Crystals that contain copper screened by phonon-limited resistivity at 300 K

Which of 15 crystals that contain copper has a phonon-limited resistivity at 300 K of 12.3 μΩ cm, within 0.8 μΩ cm? We calculate the phonon-limited resistivity at 300 K with r2SCAN in the unnamed code, one candidate at a time. We already know the Fermi velocity of each candidate from earlier calculations:

| candidate | structure | mean Fermi velocity (×10⁵ m/s) |
|---|---|---|
| CuRu3 | P-6m2 | 5.223 |
| ScInCu2 | Heusler | 6.387 |
| Cu3Au | I4/mmm | 10.810 |
| AlNiCu2 | P4/mmm | 5.809 |
| NiCu2Pt | P4/mmm | 3.062 |
| CuPt | WC type | 7.891 |
| CuIr | WC type | 3.088 |
| CuPd2 | I4/mmm | 3.351 |
| AlCuRh | half-Heusler | 6.078 |
| CuAg | WC type | 11.645 |
| Al2Cu | CdI2 type | 9.765 |
| TaCu2 | P6/mmm | 5.471 |
| Cu2Ru | CdI2 type | 4.531 |
| InCu2Sb | P-6m2 | 10.193 |
| BaNiCu2 | R3m | 4.948 |

To choose, we use what earlier results show for crystals that contain copper. Those with a higher Fermi velocity mostly have a lower phonon-limited resistivity at 300 K. We begin with InCu2Sb and get 7.9 μΩ cm. That is too low. So next we pick a crystal with a lower Fermi velocity: CuPt, at 7.891 ×10⁵ m/s. It gives 4.3 μΩ cm. CuPt moved us away from the target. The Fermi velocity alone does not decide the result. The search continues. We are below the target. So we look for a lower Fermi velocity. Cu2Ru, at 4.531 ×10⁵ m/s, gives 13.9 μΩ cm. From the last two results, a straight line points to a Fermi velocity of roughly 5.091 ×10⁵ m/s. We take CuRu3, with 5.223 ×10⁵ m/s, as the closest. It gives 10.3 μΩ cm. Using a straight line through the last two results, we aim for a Fermi velocity near 4.839 ×10⁵ m/s. The best match left is BaNiCu2, at 4.948 ×10⁵ m/s. It gives 12.6 μΩ cm. It meets the target within the tolerance. We have found our crystal.